We seek a crystal with a density of 8.716 g/cm³, within 0.200 g/cm³, among 12 crystals that contain aluminium. Each candidate is calculated in turn with PW91, using SIESTA.

The mean atomic mass is already known for every candidate. The table below lists it.

| candidate | structure | mean atomic mass (u) |
|---|---|---|
| ScAlBi2O6 | P4/mmm | 59 |
| BaZrAl2O6 | P4/mmm | 38 |
| GaAlP2 | R3m | 40 |
| ScAlO3 | R32 | 24 |
| Al2NiRu | P4/mmm | 53 |
| AlGaAsN | P3m1 | 46 |
| ScAlO3 | R3c | 24 |
| AlGaBiSb | P3m1 | 107 |
| Ta3Nb3AlPt | R3 | 130 |
| AlInO3 | P6_3/mmc | 38 |
| Al3Cu2Ru5 | P2/m | 71 |
| ScZnAlO4 | R3m | 29 |

For crystals that contain aluminium, those with a higher mean atomic mass have mostly shown a higher density in earlier results. The choice of the next candidate follows this pattern. The first candidate is Ta3Nb3AlPt. Its density comes out as 12.356 g/cm³. Too high a value calls for a lower mean atomic mass. The candidate Al3Cu2Ru5, with 71 u, is calculated next and gives 8.855 g/cm³. With this result the sought crystal is found. The search is complete.